We search for the share of Mg replaced by Be that brings the mean nearest-neighbour distance of Mg2C (antifluorite) to 1.914 Å ± 0.020 Å. All runs use PBEsol in the unnamed code. Calculations can be done at 0, 25, 50, 87.5 and 100 % only.

At 100 %, the first run gives 1.867 Å.

The starting setting was at the edge of the range, and its value is too low. So the search can only move one way. Next is 50 %, with a result of 2.127 Å.

A linear estimate from the last two runs puts the target near 91 %. We run at 87.5 %, the closest setting, and get 1.912 Å.

This is within the tolerance, so the search ends.